### Which of the crystals that contain phosphorus has the wanted Debye temperature

Using PET-OMAD-S in UPET, we calculate the Debye temperature of candidates from a set of 10 crystals that contain phosphorus, one at a time, until one lies within 6.0 K of 488.9 K. We already know the mean atomic mass of all candidates. Here it is:

<table>
<tr><th>candidate</th><th>structure</th><th>mean atomic mass (u)</th></tr>
<tr><td>In2AsP</td><td>F-43m</td><td>83.9</td></tr>
<tr><td>Ga4SbP3</td><td>P-43m</td><td>61.7</td></tr>
<tr><td>Al7SbAs5P</td><td>R3m</td><td>51.2</td></tr>
<tr><td>K5PS4Cl2</td><td>Amm2</td><td>35.5</td></tr>
<tr><td>In5Sb4P</td><td>R3m</td><td>109.2</td></tr>
<tr><td>CaPd2P2</td><td>I4/mmm</td><td>63.0</td></tr>
<tr><td>Ga5InAs2P4</td><td>P1</td><td>61.4</td></tr>
<tr><td>In2AsP</td><td>Pm</td><td>83.9</td></tr>
<tr><td>Al8AsP7</td><td>R3m</td><td>31.7</td></tr>
<tr><td>Al4SbAs2P</td><td>P-42m</td><td>51.3</td></tr>
</table>

The choice is guided by what earlier results show for crystals that contain phosphorus: where the mean atomic mass is higher, the Debye temperature is mostly lower.

1. First we calculate In2AsP (Pm) and get 257.4 K.
2. The value is below the target, so we go to a lower mean atomic mass. Al8AsP7, with 31.7 u, gives 491.5 K.

This is the one we were looking for, found after two runs.